The aim is to find the strain along [100] under uniaxial stress at which MgZnO2 (P4/mmm) has a band gap of 3.47 eV, within 0.01 eV. The band gap is calculated with G0W0@PBE in VASP 6.6.1. Structural relaxation was done separately, with LDA, before these calculations. Calculations are available only at -1, 0, +1 and +2 %.

A first calculation at +1 % gives 3.56 eV.

Being above the target, this result alone does not show which way to move. A run at -1 % gives 3.68 eV.

The last two runs, joined by a straight line, point to about +2.5 %. At +2 %, the nearest available setting, the result is 3.48 eV.

With this result inside the tolerance, the search is complete after three runs.